A density of 5.123 g/cm³, within 0.200 g/cm³, is sought among 8 crystals that contain gallium. For this purpose, the candidates are calculated individually with VASP at the PBEsol level.

Known values of the mean atomic mass are collected for every candidate in the table below.

| candidate | mean atomic mass (u) |
|---|---|
| AlGaCO (P6_3mc) | 31.18 |
| Sc3GaInN5 (Imm2) | 38.94 |
| YZnGaO4 (R3m) | 41.14 |
| GaAuPdSb (P3m1) | 123.72 |
| AlGaHg2O4 (P-3m1) | 70.24 |
| GaInAu2S4 (I-42m) | 88.34 |
| Al3GaTe2Se2S2 (P1) | 62.79 |
| GaBP2 (P-4m2) | 35.62 |

The choice of the next candidate was guided by earlier results for crystals that contain gallium, according to which the density mostly rises with the mean atomic mass.

The first candidate is GaAuPdSb, for which a density of 10.572 g/cm³ is obtained. Since the value is too high, the search moves to a lower mean atomic mass. For Al3GaTe2Se2S2, with 62.79 u, 3.947 g/cm³ is obtained. A straight line through the last two results places the target at a mean atomic mass of about 73.61 u. Of the remaining candidates, AlGaHg2O4 (70.24 u) comes closest and gives 9.266 g/cm³. The search for a crystal with 5.123 g/cm³ was ended after three runs. The results indicate that such a crystal should have a mean atomic mass between 62.79 u and 70.24 u, yet the untried candidates all lie outside this range. The closest result is that of Al3GaTe2Se2S2, 3.947 g/cm³.